The question here is at which biaxial strain in the (100) plane the density of WMoAs2P2 (Cm) reaches 8.28 g/cm³, within 0.02 g/cm³. I answered it with r2SCAN calculations in VASP 6.6.1. The calculations can only be done at -1, 0, +1 and +2 %.

I started at 0 %. This gives 8.54 g/cm³.

So far the result is too high. Since stretching a crystal usually lowers its density, the next setting should be +2 %. The run with +2 % gives 8.29 g/cm³.

This is within the tolerance. The search is complete.